At which pressure does the Fermi velocity of TiVMnFe (P4mm) reach 3.54 ×10⁵ m/s, within 0.01 ×10⁵ m/s? Calculations with PBEsol in GPAW answer this question. At present, runs can be set up at 0, 2.5, 5 and 10 GPa only.

Starting at 0 GPa, the calculation yields 3.49 ×10⁵ m/s. A value that is too low, from a first run at an extreme setting, leaves settings on one side only. Next in line was 5 GPa, which gave 3.59 ×10⁵ m/s. From a linear estimate through the last two runs, the target lies at about 2.5 GPa. The closest setting, 2.5 GPa, gives 3.54 ×10⁵ m/s. The target is reached at 2.5 GPa, with 3.54 ×10⁵ m/s.